This section determines the biaxial strain in the (10-10) plane at which the minimum optical phonon frequency of Re (hcp) reaches 135.02 cm⁻¹, within 2.00 cm⁻¹. The question is answered by calculations with PET-MAD-S 1.6 in UPET. The set of permitted settings comprises -3, -1.5, +1.5 and +3 % and nothing beyond these.

The starting point is −1.5 %, which gives 118.33 cm⁻¹. This value is too low, and a single run does not indicate in which direction to proceed. A second run is therefore made at +1.5 %, giving 111.45 cm⁻¹.

Since the last change led away from the target, a setting on the other side, −3 %, is tried next. It gives 136.42 cm⁻¹. This agrees with the target within the tolerance, so no further calculation is required. An interpolation between the runs indicates that exactly 135.02 cm⁻¹ corresponds to about −2.88 %.